The aim is to find the biaxial strain in the (0001) plane at which TiSi7C8 (P3m1) has a minimum direct gap of 1.40 eV, within 0.01 eV. Each run is a PBE calculation in SIESTA 5.4.2. The crystal structures were relaxed beforehand with LDA. Runs can only be done at -4.5, -3, -1.5 and 0 %.

The search starts at 0 %. The result is 1.50 eV. An end setting was tried first, and the value it gave lies above the target. The remaining candidates are therefore all on one side. −3 % is next and yields 1.40 eV. This result is close enough to the target, so no further run is needed.